For Na2CaIN (P4/mmm), the question was at which strain along [100] under uniaxial stress its density would equal 3.235 g/cm³, to within 0.006 g/cm³. Runs with PBE in the unnamed plane-wave code were made to answer it. The calculations were restricted to the settings -3, -1.5, 0, +1.5 and +3 %, and no other values were accessible.

The first value obtained, at +3 %, was 3.170 g/cm³. Because stretching a crystal usually lowers its density, and the value obtained so far was too low, the appropriate next setting was 0 %. It gave 3.231 g/cm³. The search was therefore finished, having reached 3.235 g/cm³ within the tolerance.